Which biaxial strain in the (100) plane brings the density of AlGa5N6 (Cm) to 5.37 g/cm³ within 0.02 g/cm³? PBE runs in VASP decide it. The settings are limited to 0, +1.5, +3 and +4.5 %.

Start at 0 %, giving 5.50 g/cm³. The result so far is too high, and stretching a crystal usually lowers its density. +3 % is therefore next and gives 5.27 g/cm³. By a linear estimate the target lies at about +1.7 %. Next run at +1.5 %, the nearest setting: 5.38 g/cm³. That meets the target of 5.37 g/cm³ within tolerance after three runs. Search complete.